I am searching 11 crystals of two elements for a transverse speed of sound of 4.31 km/s, within 0.10 km/s, calculating one candidate at a time with AM05 in Quantum ESPRESSO 7.5.

The volume per atom for every candidate is known from previous runs. Here they are:

| candidate | structure | volume per atom (Å³) |
|---|---|---|
| SrO | rock salt | 16.931 |
| ZrN | rock salt | 11.791 |
| HfN | rock salt | 11.386 |
| CdO | zinc blende | 16.441 |
| WO3 | ReO3 type | 13.856 |
| SnTe | rock salt | 31.253 |
| LiPt | CsCl type | 12.250 |
| SrO | zinc blende | 21.531 |
| BP | zinc blende | 11.570 |
| ScSe | rock salt | 19.656 |
| WO3 | P4/nmm | 14.050 |

Earlier results for crystals of two elements show that those with a larger volume per atom mostly have a lower transverse speed of sound. I use this to choose the next candidate. First run: ScSe, with a transverse speed of sound of 2.86 km/s. Below target. Next candidate: WO3 (ReO3 type), volume per atom 13.856 Å³, which is smaller. It gives 4.34 km/s. This is within tolerance, so the search ends here after two runs.